Among 9 crystals that contain nickel, which one has a Fermi velocity equal to 4.618 ×10⁵ m/s, to within 0.200 ×10⁵ m/s? We answer this by calculating the Fermi velocity of candidates in turn, using BEEF-vdW in VASP 6.6.1. For every candidate the mean atomic mass is known beforehand, as listed here.

<table>
<tr><th>candidate</th><th>mean atomic mass (u)</th></tr>
<tr><td>NiN (zinc blende)</td><td>36.35</td></tr>
<tr><td>TiNi3 (Cu3Au type)</td><td>55.99</td></tr>
<tr><td>CoNi (WC type)</td><td>58.81</td></tr>
<tr><td>NiAu (CsCl type)</td><td>127.83</td></tr>
<tr><td>NiPtMo2 (Pmm2)</td><td>111.42</td></tr>
<tr><td>NiSi (rock salt)</td><td>43.39</td></tr>
<tr><td>CoNi2 (CdI2 type)</td><td>58.77</td></tr>
<tr><td>NiSi (P6_3/mmc)</td><td>43.39</td></tr>
<tr><td>Ni2Pt (CdI2 type)</td><td>104.16</td></tr>
</table>

In earlier results for crystals that contain nickel, those with a higher mean atomic mass have mostly had a lower Fermi velocity, so we choose candidates with this in mind.

The first candidate is NiPtMo2, whose Fermi velocity comes out at 3.235 ×10⁵ m/s. To bring the value up, we move to Ni2Pt, whose mean atomic mass of 104.16 u is lower. Its result is 2.772 ×10⁵ m/s. The result for Ni2Pt moved away from the target, against the rule of thumb, so the mean atomic mass is not all that counts. The search goes on. To bring the value up, we move to CoNi, whose mean atomic mass of 58.81 u is lower. Its result is 3.012 ×10⁵ m/s. That is too low, so we turn to a crystal with a lower mean atomic mass: NiN, whose mean atomic mass is 36.35 u. It gives 4.655 ×10⁵ m/s. This is the crystal we were looking for, so the search ends here.